## Search over pressure for a chosen maximum zone-centre phonon frequency without LO shift of AlBAs2 (R3m)

For AlBAs2 (R3m), the pressure that gives a maximum zone-centre phonon frequency without LO shift of 708 cm⁻¹, within 4 cm⁻¹, is sought with PBEsol calculations in GPAW 26.7.0. Only the settings 0, 5, 10, 15 and 20 GPa are available for runs.

Starting at 0 GPa gives 633 cm⁻¹. The first run used the extreme setting and gave a value that is too low, so only settings on one side remain. The next is 5 GPa, which gives 658 cm⁻¹. A linear estimate from the last two runs puts the target near 15.0 GPa. The closest setting, 15 GPa, yields 696 cm⁻¹. On a straight line through the last two points, the target lies at about 18.2 GPa. A run at the nearest setting, 20 GPa, gives 706 cm⁻¹. The result lies within tolerance, and the search is complete after four runs.

All runs, in the order made:

| pressure (GPa) | max. phonon at Γ, no LO shift (cm⁻¹) |
|---|---|
| 0 | 633 |
| 5 | 658 |
| 15 | 696 |
| 20 | 706 |